Searching among crystals of space group P-4m2 for a chosen minimum direct gap

Goal: find which of 9 crystals of space group P-4m2 has a minimum direct gap of 1.1 eV, within 0.1 eV. We calculate the minimum direct gap one candidate at a time with SCAN in VASP. Earlier calculations give the volume per atom for each candidate, listed in the table below.

| candidate | volume per atom (Å³) |
|---|---|
| SiC3 | 7.95 |
| Ga3InP4 | 21.47 |
| Ga3InN4 | 12.33 |
| NaMgCuTe2 | 27.45 |
| Ga3InAs4 | 24.03 |
| B2SbAs | 15.83 |
| GeC3 | 8.65 |
| Cd2TeS | 29.79 |
| Cd2TeSe | 31.66 |

Among crystals of space group P-4m2, a larger volume per atom mostly goes with a smaller minimum direct gap, according to earlier results. The search uses this to pick candidates.

The calculation for GeC3, our first pick, gives 1.8 eV.

Since the value is too high, we try B2SbAs, which has a larger volume per atom (15.83 Å³). Result: 1.1 eV.

This crystal fits 1.1 eV, so the search closes after two runs.